So for TiWCN (P-3m1), we're looking for the biaxial strain in the (0001) plane where the volume per atom comes out at 10.319 Å³, within 0.020 Å³. The runs are SevenNet-l3i5, done in SevenNet 0.13.0. We can't pick any setting we like. We can run at -1.5, -0.75, 0, +0.75 and +1.5 %, and only there.

We start at 0 %. That gives 10.203 Å³. The last value was too low. We know stretching a crystal usually gives it more volume. That tells us the side to search. +1.5 % is next, and it gives 10.412 Å³. A linear estimate from the last two runs says about +0.83 %. Closest available is +0.75 %. It gives 10.306 Å³. Close enough to 10.319 Å³. We can stop.